At which biaxial strain in the (001) plane does the density of Sr2TaFeO6 (P4/mmm) come to 6.30 g/cm³, within 0.01 g/cm³? Calculations with PET-OMat-S in UPET 0.3.1 give the answer. Keep in mind that runs exist for 0, +1, +2 and +3 % only.

At 0 %, the first run gives 6.47 g/cm³. We know that stretching a crystal usually lowers its density. With the value too high, the next run uses +1 % and gives 6.38 g/cm³. A linear estimate from the last two runs puts the target near +1.9 %. We use the closest available setting, +2 %, and get 6.30 g/cm³. That is close enough to the target of 6.30 g/cm³, and the search ends after three runs.

The following table gathers the runs discussed above and keeps the order in which they were made.

| strain (%) | density (g/cm³) |
|---|---|
| 0 | 6.47 |
| 1 | 6.38 |
| 2 | 6.30 |